Selection among crystals that contain lead by effective electron mass

The question is which of 12 crystals that contain lead has an effective electron mass of 0.52 mₑ, within 0.02 mₑ. The effective electron mass is calculated for one candidate at a time with r2SCAN in GPAW.

Each candidate has a minimum direct gap from earlier calculations. These values are collected in the table.

```
candidate         minimum direct gap (eV)
Pb2SeS (Pmn2_1)                     0.639
CsPbIF2 (P4/mmm)                    2.420
PbS (P6_3/mmc)                      1.675
PbBrCl (P4/nmm)                     3.287
ZnPb3Se2S2 (Cm)                     1.662
SiGePbO6 (P2)                       2.239
ZnPbS2 (R3m)                        2.056
YTaPb2O6 (Pmm2)                     2.910
SnPbB2O6 (R-3)                      4.672
Ca4SnPbO8 (P2/m)                    2.620
Pb3As2O8 (C2)                       3.915
CdPbSe2 (P3m1)                      1.895
```

Earlier results for crystals that contain lead show a trend. Those with a larger minimum direct gap mostly have a larger effective electron mass. This guides the choice of candidate. The first candidate is YTaPb2O6. Its effective electron mass comes out as 0.40 mₑ. This is below the target. The next candidate should have a larger minimum direct gap. The choice is PbBrCl (3.287 eV), which gives 0.53 mₑ. This crystal meets the target of 0.52 mₑ. The search ends here.